## Finding a wanted formation energy among crystals that contain rhenium

I used PBE+D3(BJ) in VASP to find which of 8 crystals that contain rhenium reaches a formation energy of -0.8530 eV/atom. The tolerance was 0.0300 eV/atom, and each run covered one candidate. Earlier calculations give the mean nearest-neighbour distance of each candidate. Here they are:

| candidate | mean nearest-neighbour distance (Å) |
|---|---|
| Ta2NbReS8 (P3m1) | 2.44 |
| ReMo3TeS7 (Cm) | 2.42 |
| Re4TeSe3S4 (P3m1) | 2.47 |
| ReMoSe2S2 (C2/m) | 2.43 |
| ReW3Te2Se6 (Pmm2) | 2.55 |
| NbReMo2S8 (Pm) | 2.40 |
| ReWSe2S2 (P-3m1) | 2.44 |
| ReW2MoTe8 (Pm) | 2.72 |

For crystals that contain rhenium, earlier results link the two properties. Those with a larger mean nearest-neighbour distance mostly have a higher formation energy. I picked candidates on that basis.

I started with Re4TeSe3S4, which gives -0.1879 eV/atom. That is too high. So the next candidate has a smaller mean nearest-neighbour distance: NbReMo2S8, at 2.40 Å. It gives -0.9938 eV/atom. From the last two runs, a linear estimate gives a mean nearest-neighbour distance of roughly 2.41 Å. ReMo3TeS7 has 2.42 Å, the nearest of those left. The result is -0.7782 eV/atom. I stopped the search after three runs without a match. We were aiming for -0.8530 eV/atom. The results and the search rule put the wanted mean nearest-neighbour distance between 2.40 Å and 2.42 Å. No candidate left untried has a mean nearest-neighbour distance in that window. The closest was ReMo3TeS7, with -0.7782 eV/atom.